I looked for the share of Mn replaced by Cr at which the density of states near the Fermi level of MnCoGe (P6_3/mmc) reaches 0.557 states/eV per atom, within 0.004 states/eV per atom, by calculating it with r2SCAN in VASP 6.6.1. Only 0, 25, 50, 75 and 100 % can be used as settings.

At 25 %, the first calculation yields 0.494 states/eV per atom.

This is below the target, and a single run does not show which way to go, so I made a second run at 75 %. It gives 0.556 states/eV per atom. This is within the tolerance of the target, so I stopped the search here.